Selecting a crystal from films that contain selenium by its ionisation energy

The task is to identify, among 14 films that contain selenium, a crystal whose ionisation energy equals 5.78 eV within 0.07 eV. Calculations are performed with LDA in GPAW 26.7.0 for one candidate at a time.

The starting point is the mean nearest-neighbour distance of the candidates, taken from earlier calculations and given in the following table.

```
candidate	crystal structure	film	mean nearest-neighbour distance (Å)
MgZnSe2(11-20)	R3m	4.0 Å	2.3694
Bi3SbTe5Se(010)	Cm	4.3 Å	2.7556
Hg2TeSe(11-20)	P3m1	4.4 Å	2.5799
MgSnSeS(11-20)	R3m	7.8 Å	2.5100
Zn3SeS2(010)	Cc	11.4 Å	2.2760
Pb3SeS2(11-20)	P-3m1	4.2 Å	2.6873
NaAlSeS(11-20)	R3m	9.0 Å	2.4334
CdSe(10-10)	wurtzite	14.8 Å	2.5630
Sc2GeTe2Se2(100)	Imm2	5.6 Å	2.5847
CuBiSeO(100)	P4/nmm	3.9 Å	2.1960
ZnSe(110)	zinc blende	11.8 Å	2.3728
SiSe2O6(010)	P2_1/c	6.5 Å	1.7583
Pt2TeSeS2(010)	Cm	3.8 Å	2.2592
K2Se3(110)	Cmc2_1	17.9 Å	2.7173
```

For films that contain selenium, earlier results indicate that a larger mean nearest-neighbour distance mostly comes with a lower ionisation energy, so the next candidate is picked accordingly. We begin with Sc2GeTe2Se2(100), and the calculation gives 4.85 eV. This is too low, so the next candidate should have a smaller mean nearest-neighbour distance. We choose Zn3SeS2(010), whose mean nearest-neighbour distance is 2.2760 Å, and obtain 6.04 eV. From the last two results on a straight line, the target lies at about 2.3434 Å in mean nearest-neighbour distance. The run on MgZnSe2(11-20) (2.3694 Å) gives 6.26 eV. For MgZnSe2(11-20) the result departs from the target instead of approaching it, so the mean nearest-neighbour distance cannot be all that matters. The search goes on from here. To bring the value down toward the target, a crystal with a larger mean nearest-neighbour distance is chosen next: MgSnSeS(11-20), at 2.5100 Å, which gives 4.90 eV. By a straight line through the last two results, the target lies near a mean nearest-neighbour distance of 2.4190 Å. NaAlSeS(11-20) comes closest among the rest (2.4334 Å) and gives 5.00 eV. To raise the value toward the target, a crystal with a smaller mean nearest-neighbour distance is chosen next: ZnSe(110), at 2.3728 Å, which gives 5.79 eV. The search thus ends with ZnSe(110), whose value of 5.79 eV meets the target within the tolerance. It took six runs.